For MnSi (P2_13), the mean nearest-neighbour distance is to be brought to 2.260 Å, within 0.001 Å, by choice of biaxial strain in the (001) plane. Each run is a calculation with PBEsol in GPAW 26.7.0. The set of settings for which results can be obtained is limited to -2.4, -1.6, -0.8 and 0 %.

Starting at -1.6 % gives 2.253 Å.

The value so far is too low. Since stretching a crystal usually moves its atoms apart, the next run uses -0.8 %. It gives 2.260 Å.

The deviation from the target 2.260 Å is within the tolerance. The search ends here.